## Finding the share of Zn replaced by Mg that gives ZnS (zinc blende) a chosen mean nearest-neighbour distance

We want the share of Zn replaced by Mg that brings the mean nearest-neighbour distance of ZnS (zinc blende) to 2.405 Å. A deviation of up to 0.003 Å is accepted. The runs use PET-OMat-S, in UPET. Only a fixed set of settings is allowed: 0, 25, 50, 75 and 100 %.

Run one, at 0 %, returns 2.359 Å. The first setting was the outermost one available. Its value was too low. So the remaining choices all lie on one side. We try 50 % next and obtain 2.395 Å. Fit a straight line to the last two points. It meets the target at about 64 %. So the next run is at 75 %, the nearest setting, and gives 2.412 Å. No setting meets the target. The settings 50 % and 75 % are neighbours, and 2.405 Å falls between their results. Both miss the tolerance. The nearer is 75 %, with 2.412 Å. Linear interpolation puts the target at roughly 65 %.